### Selection from crystals of space group Pm that contain nitrogen by effective hole mass

To identify which of 13 crystals of space group Pm that contain nitrogen reaches an effective hole mass of 2.938 mₑ within 0.060 mₑ, the effective hole mass is calculated candidate by candidate with LDA as implemented in CP2K 2026.2. The crystal structures had previously been relaxed with r2SCAN.

For each candidate, the minimum direct gap obtained in earlier calculations is given in the table below.

| candidate | minimum direct gap (eV) |
|---|---|
| Sc4AlIn3N8 | 1.17 |
| YSc4In3N8 | 0.90 |
| Sc4GaIn3N8 | 1.10 |
| Ga3In2B3N8 | 0.57 |
| SiGe5N8 | 2.71 |
| ScAl3N4 | 3.65 |
| Sc3Ga3In2N8 | 1.34 |
| YGaIn2N4 | 0.72 |
| Al3Ga3In2N8 | 1.13 |
| Y3Al3Ga2N8 | 1.88 |
| Al3Ga2In3N8 | 1.17 |
| AlIn3N4 | 0.39 |
| SiGe3Sn2N8 | 1.59 |

In earlier results for crystals of space group Pm that contain nitrogen, crystals with a larger minimum direct gap were mostly found to have a larger effective hole mass, and this was taken into account in choosing the next candidate. The first crystal examined is Sc4GaIn3N8, and its effective hole mass is 0.520 mₑ. The value is too low, and ScAl3N4, having a larger minimum direct gap of 3.65 eV, is therefore examined. It gives 2.961 mₑ. The target of 2.938 mₑ is reached within the tolerance, and the search was completed after two runs with this crystal.